This search looks for the strain along [100] under uniaxial stress at which the volume per atom of Ta3NbC4 (I4/mmm) comes to 10.91 Å³, to within 0.01 Å³. PBEsol calculations, run in GPAW. We can compute at -2.25, -1.5, -0.75 and 0 %, and at no setting in between.

First run at 0 % gives 10.96 Å³. As stretching a crystal usually gives it more volume, a value that is too high calls for a step toward -0.75 %. That run gives 10.90 Å³. Close enough to the target of 10.91 Å³. Search finished.